The task was to find the strain along [111] under uniaxial stress that brought the Fermi velocity of LuBi (rock salt) to 8.076 ×10⁵ m/s, within 0.002 ×10⁵ m/s. Each run was a PBEsol+D3(BJ) calculation done in GPAW 26.7.0. We restricted ourselves to -0.8, 0, +0.8 and +1.6 %, because no calculations could be carried out at any other setting.

As a starting point we chose 0 %. The result was 8.071 ×10⁵ m/s. That was too low. To learn which way the value changed, we ran a second calculation at +1.6 %, which gave 7.985 ×10⁵ m/s. That step took us away from the target. We went the other way, to -0.8 %, and got 8.076 ×10⁵ m/s. This was within the tolerance, so the search stopped here.